## Adjusting biaxial strain in the (001) plane to reach a target density for CrOsO6 (P4/mbm)

Question: at which biaxial strain in the (001) plane does the density of CrOsO6 (P4/mbm) reach 5.86 g/cm³, within 0.01 g/cm³? Answered with PBEsol calculations in VASP 6.6.1. Only the settings -1, -0.5, 0, +0.5 and +1 % are open for runs.

Starting at -0.5 %, the result is 5.97 g/cm³.

The last result is too high, and stretching a crystal usually lowers its density. The next run therefore uses 0 % and gives 5.91 g/cm³.

On a straight line through the last two runs, the target falls at about +0.42 %. The run at +0.5 %, closest to that, gives 5.86 g/cm³.

That lies close enough to the target of 5.86 g/cm³, and the search stops here after three runs.